The question addressed here is at which pressure the band gap of AlGa2In2P5 (R3m) reaches 0.82 eV, within 0.01 eV, and it is answered by PBE calculations in VASP 6.6.1. Calculations are available only at 0, 0.5, 1 and 1.5 GPa, so the answer can be given only in terms of these settings.

A first calculation at 0 GPa gives a value of 0.75 eV. The opening run used a setting at the limit of the range, and its value turned out to be too low. This left only one side of the range open, so the search moved on to 1 GPa, where the value was 0.82 eV. Since this agrees with the target of 0.82 eV within the tolerance, no further runs are needed.